The task is to determine the pressure that brings the minimum direct gap of SrMgH4 (Cmc2_1) to 3.179 eV within 0.020 eV. All runs use PBE in the unnamed plane-wave code. Only the settings 0, 2, 4 and 6 GPa can be run.

A first calculation at 0 GPa returns 3.290 eV. The first run used an end setting of the range and the result was too high. Only settings on one side remain. The next run uses 2 GPa, which gives 3.174 eV. This is within tolerance of the target, and the search ends.